The task is to find the strain along [111] under uniaxial stress at which the volume per atom of CdTe (zinc blende) reaches 35.37 Å³, within 0.04 Å³. This is answered by calculations with PBE in GPAW. Runs are possible at -4.5, -3, -1.5 and 0 %, and at no intermediate or other setting.

The search begins at 0 %, where the result is 35.86 Å³.

The current value is too high. It is known that stretching a crystal usually gives it more volume, so the search continues with -3 %, which yields 35.38 Å³.

This meets the target: at -3 %, the result is 35.38 Å³, after two runs in total.